SiSn (zinc blende): locating a target transverse speed of sound as a function of share of Sn replaced by Ge

The share of Sn replaced by Ge required for the transverse speed of sound of SiSn (zinc blende) to reach 2.930 km/s, within a tolerance of 0.050 km/s, is located by a series of PBE runs in VASP. The search was confined to the discrete settings 0, 25, 50, 75 and 100 %.

An initial run at 25 % yields 3.061 km/s. Since the value is too high and its dependence on the setting is not yet known, a run at 75 % is added, giving 3.518 km/s. Linear estimation based on the last two runs gives a setting of about 11 %. The run at 0 %, the closest available, results in 2.920 km/s. The tolerance is therefore satisfied, and the search was completed after three runs.